AlAsO4 (I-4): share of As replaced by P needed for a chosen lattice parameter c

The question is at which share of As replaced by P the lattice parameter c of AlAsO4 (I-4) comes to 7.56 Å, within 0.01 Å. It is settled by MACE-MPA-0 calculations run in MACE. Possible settings: 0, 25, 50, 75 and 100 % only.

A first calculation at 0 % yields 7.70 Å. First run at an end of the range: too high. Remaining settings all lie on one side, and 50 % is next, with 7.56 Å. Target reached within the tolerance after two runs, so no further runs are needed.